The task is to find the share of Te replaced by Se at which GaGe2SbTe5 (P3m1) has a mean nearest-neighbour distance of 2.779 Å, to within 0.009 Å. Each run uses rVV10 in the unnamed plane-wave code. Runs can only be done at 0, 20, 60, 80 and 100 %. Nothing in between is available.

Starting at 20 %, the calculation returns 2.928 Å. Too high so far, and one run alone gives no direction. At 80 %, the second run yields 2.822 Å. Not far enough yet, so the search moves on to 100 %, which gives 2.777 Å. After three runs, the setting 100 % gives 2.777 Å and meets the target. An exact value of 2.779 Å would lie at about 99.1 %, by interpolation between runs.

All runs from this section appear below in the order of calculation.

```
share replaced (%)  mean nearest-neighbour distance (Å)
20                                                2.928
80                                                2.822
100                                               2.777
```